# A target formation energy among crystals that contain potassium

The aim is to find, among 9 crystals that contain potassium, one with a formation energy of -2.613 eV/atom, within 0.080 eV/atom. Candidates are calculated one by one with MACE-MPA-0 in MACE. Earlier calculations give the volume per atom of each candidate:

| candidate | structure | volume per atom (Å³) |
|---|---|---|
| CsKINO8 | I-4m2 | 20.8 |
| K2InCuCl6 | Fm-3m | 26.3 |
| KLaHf2O6 | C2/m | 19.1 |
| KHf2AlO6 | P4/mmm | 13.8 |
| K2NbRuO6 | Fm-3m | 12.8 |
| KNaHCl | I-4m2 | 24.0 |
| KTi2BiO6 | Amm2 | 12.7 |
| KYNb2O6 | P4/mmm | 13.2 |
| KVCu3S4 | P-43m | 21.3 |

Earlier results for crystals that contain potassium show that those with a larger volume per atom mostly have a higher formation energy. This guides the choice of candidate.

The search starts with K2NbRuO6, which gives -1.961 eV/atom. The last result is too high. A smaller volume per atom points to KTi2BiO6 (12.7 Å³), which gives -2.590 eV/atom. This meets the target: KTi2BiO6, with -2.590 eV/atom. Total: two runs.